## Which of the point defects in crystals that contain nitrogen has the wanted defect formation energy

Target: a defect formation energy of 3.444 eV, give or take 0.200 eV. Candidates: 13 point defects in crystals that contain nitrogen. Method: SevenNet-0 in SevenNet, one crystal per run.

For every candidate, the outward shift of the neighbours is available from earlier calculations. They are listed below.

```
candidate   crystal structure                                                                                        defect  mean outward shift of neighbours (Å)
ZrTiN2                 P4/mmm  N vacancy (next to 4 Ti and 2 Zr), +1.5% biaxial strain in the (001) plane, cell of 31 atoms                                  0.04
Si5GeN8                   I-4                                             Ge-on-Si antisite (site 1 of 2), cell of 28 atoms                                  0.09
ZrHfTiN3                 Imm2                                                                  Hf vacancy, cell of 29 atoms                                  0.12
Nb3Mo5N8                 Pmm2                                                     N vacancy (site 1 of 4), cell of 31 atoms                                 -0.04
Al2B3PN4                   Cm                                                     N vacancy (next to 2 B), cell of 29 atoms                                  0.25
ZrHfCN                   P3m1                                                                   C vacancy, cell of 35 atoms                                  0.06
Sc3AlIn3N7                 Cm                                     N vacancy (next to 2 Al, 3 In and 1 Sc), cell of 27 atoms                                  0.03
Si2GeSn3N8                 Pm                                             Sn-on-Si antisite (site 1 of 2), cell of 28 atoms                                  0.23
ZnGeAsN                  P3m1                                                                   N vacancy, cell of 35 atoms                                 -0.48
Al5GaN6                  P3m1                                                    Al vacancy (site 5 of 5), cell of 47 atoms                                  0.31
Hf3CN2                 I4/mmm                                                             N-on-C antisite, cell of 30 atoms                                  0.01
ScInN2                   R-3m                                                                  In vacancy, cell of 31 atoms                                  0.12
Si2GeN4                 I-42d                                                           Si-on-Ge antisite, cell of 28 atoms                                 -0.10
```

Earlier results on point defects in crystals that contain nitrogen link the two properties. Where the outward shift of the neighbours is larger, the defect formation energy is mostly higher as well, and this guides which candidate to try. Starting with the N vacancy in ZrTiN2, we get a defect formation energy of 2.514 eV. The value falls short. A larger outward shift of the neighbours should help, so the Hf vacancy in ZrHfTiN3, at 0.12 Å. It gives 3.277 eV. That settles it. This crystal is the one looked for.